## A search among crystals of space group R3m that contain selenium for a given maximum zone-centre phonon frequency without LO shift

The goal is a maximum zone-centre phonon frequency without LO shift of 202 cm⁻¹, within 5 cm⁻¹, among 8 crystals of space group R3m that contain selenium. The candidates are calculated one by one with PBE in VASP. We start from the mean nearest-neighbour distance of each candidate, which earlier calculations provide, as shown in the following table.

```
candidate  mean nearest-neighbour distance (Å)
NaBiTeSe                                  3.05
NaSbSeS                                   2.86
ZnCdSeS                                   2.44
SnPbTeSe                                  3.10
NaPSeS                                    2.63
NaBiSeS                                   2.91
NaAsSeS                                   2.71
Zn5Te3Se2                                 2.56
```

Since earlier results for crystals of space group R3m that contain selenium show that those with a larger mean nearest-neighbour distance mostly have a lower maximum zone-centre phonon frequency without LO shift, we let the mean nearest-neighbour distance guide which candidate comes next. The search begins with NaPSeS, at 335 cm⁻¹. The target lies below this value. The next crystal should have a larger mean nearest-neighbour distance, and SnPbTeSe, at 3.10 Å, is chosen. Its result is 122 cm⁻¹. From a straight line through the previous two points, the target should correspond to a mean nearest-neighbour distance near 2.92 Å. NaBiSeS, with 2.91 Å, is the closest candidate left and comes out at 216 cm⁻¹. That is too high, so a crystal with a larger mean nearest-neighbour distance is next: NaBiTeSe, whose mean nearest-neighbour distance is 3.05 Å. It gives 147 cm⁻¹. The search is closed without a match. In the course of four runs, the computed results and the search rule together indicated that the crystal we want should have a mean nearest-neighbour distance between 2.91 Å and 3.05 Å, yet none of the candidates still left to try has a mean nearest-neighbour distance in that span. The closest we came was with NaBiSeS, at 216 cm⁻¹.